Among 11 crystals of space group Pmmm, one with a maximum atomic spin moment of 2.720 μB ± 0.100 μB is to be found. PBEsol calculations in VASP 6.6.1 are made for one candidate at a time. From earlier calculations, the following values of mean nearest-neighbour distance are available for the candidates:

```
candidate    mean nearest-neighbour distance (Å)
MnAlNiIr                                   2.544
Fe3NiO4                                    2.107
Co4PdPt3                                   2.618
AlFePdRh                                   2.581
Mn2FeNi12Pd                                2.463
SrCaZrVO6                                  2.103
MnFe2Pd3                                   2.619
TiNb2MoO8                                  1.988
MnFe6Co5                                   2.422
MnCoNi5Au                                  2.481
TiV3O8                                     1.914
```

For crystals of space group Pmmm, earlier results indicate that the maximum atomic spin moment is mostly larger when the mean nearest-neighbour distance is larger. This trend was applied when selecting candidates.

The search is started with MnFe2Pd3. Its maximum atomic spin moment is found to be 3.676 μB. Too high a value is found, so the search moves to a smaller mean nearest-neighbour distance. For MnFe6Co5, with 2.422 Å, 2.717 μB is obtained. MnFe6Co5 meets the target with 2.717 μB, after two runs.